At which strain along [001] under uniaxial stress does the uniaxial stress of ZrTiO4 (Cmmm) reach -2.59 GPa, within 0.50 GPa? This is answered by calculations with PET-MAD-S 1.6+D3(BJ) in UPET 0.3.1. Only the settings -1.5, -0.75, +0.75 and +1.5 % can be computed.

The first run, at -1.5 %, gives -5.74 GPa.

So far the value is too low. It is known that more stretching needs more tensile stress. The search therefore moves to +0.75 %, with the result 2.57 GPa.

A linear estimate gives about -0.65 %. The next run uses the nearest available setting, -0.75 %, and yields -2.88 GPa.

This agrees with the target of -2.59 GPa to within the tolerance, which ends the search after three runs.